Using PBE+U in VASP 6.6.1, we will calculate the maximum atomic spin moment of 11 crystals of three elements one by one until we find one at 4.59 μB, allowing a deviation of 0.10 μB.

Here is the volume per atom of every candidate, taken from earlier calculations:

```json
[
  {"candidate": "MgCo2O4 (spinel)", "volume per atom (Å³)": 9.68},
  {"candidate": "KCr11O17 (R3m)", "volume per atom (Å³)": 12.91},
  {"candidate": "NaMn4O8 (C2/m)", "volume per atom (Å³)": 13.38},
  {"candidate": "Ba4MnO5 (I4/m)", "volume per atom (Å³)": 19.47},
  {"candidate": "MgMnTe2 (P-4m2)", "volume per atom (Å³)": 34.19},
  {"candidate": "NbNi5O8 (C2/m)", "volume per atom (Å³)": 11.06},
  {"candidate": "Mn4BO7 (P6_3)", "volume per atom (Å³)": 10.75},
  {"candidate": "La8Fe4O17 (C2)", "volume per atom (Å³)": 14.04},
  {"candidate": "EuMg2Co9 (P6_3/mmc)", "volume per atom (Å³)": 13.81},
  {"candidate": "MgCr2F10 (C2)", "volume per atom (Å³)": 13.55},
  {"candidate": "MnPd2O4 (I4_1/amd)", "volume per atom (Å³)": 12.48}
]
```

Among crystals of three elements, those with a larger volume per atom have mostly shown a larger maximum atomic spin moment in earlier results. That rule guides the choice here.

Starting with La8Fe4O17, the calculation yields 4.22 μB. This is too low, so a crystal with a larger volume per atom is taken next: Ba4MnO5, with 19.47 Å³. It gives 4.62 μB. Here we have found the crystal we wanted, after two runs.